# Search over biaxial strain in the (111) plane for a target Fermi velocity in ScAl3 (Cu3Au type)

The aim here is to find the biaxial strain in the (111) plane at which the Fermi velocity of ScAl3 (Cu3Au type) reaches 6.762 ×10⁵ m/s within 0.020 ×10⁵ m/s, using PBE calculations in CP2K 2026.2. Runs are available at 0, +0.8, +1.6 and +2.4 % and at no other settings, which means the setting in question can only be one of these.

At 0 %, the first value obtained is 7.094 ×10⁵ m/s.
The first run sat at one end of the available settings, and its value came out too high. That left settings on one side only, so the search moved to +1.6 %, which gave 6.775 ×10⁵ m/s.
The result is within the tolerance of the target, which concludes the search.